At what biaxial strain in the (0001) plane would the band gap of Al3GaSb4 (R3m) reach 0.594 eV, within 0.020 eV? Calculations with PBE in SIESTA were used to find out. Only a fixed set of settings was available for the simulations: -1.5, -0.75, 0, +0.75 and +1.5 %.

The initial run was made at -1.5 % and gave 0.663 eV.

The first run had used the setting at one end of the range, and its value came out too high. That left only settings on one side, so the next run used -0.75 %, which gave 0.605 eV.

This result fell within the tolerance, so no further runs were needed. In all, the search took two runs.